### Finding the biaxial strain in the (0001) plane that gives VCrS4 (P-6m2) a desired in-plane stress

Here the question is at which biaxial strain in the (0001) plane the in-plane stress of VCrS4 (P-6m2) comes to 3.6 GPa (within 0.4 GPa). Calculations with PBE+D3(BJ) in VASP 6.6.1 provide the answer. Runs are available at -1.5, -0.75, +0.75 and +1.5 % and at no other settings.

Beginning at +0.75 %, we find 1.9 GPa. The value so far is too low. Since more stretching needs more tensile stress, the next run moved to +1.5 %, which gave 3.5 GPa. This is close enough to 3.6 GPa to satisfy the tolerance, and the search stops at this point.